## Search over biaxial strain in the (0001) plane for a target band gap of Si2Ge (P-3m1)

The question is which biaxial strain in the (0001) plane brings the band gap of Si2Ge (P-3m1) to 0.847 eV within 0.030 eV. It is answered by runs with HSE06 in VASP. The crystal structures used here were relaxed beforehand with PBEsol. Runs are possible only at -3.6, -2.4, -1.2 and 0 %.

The first run is at -2.4 % and gives 0.698 eV. This is too low. One run does not show which way to go, so a second run follows at 0 %. It gives 0.988 eV. Joined by a straight line, the last two runs reach the target at about -1.2 %. So the next run is at -1.2 %, the nearest setting available. It gives 0.856 eV. The result is close enough to the target. No further runs are needed.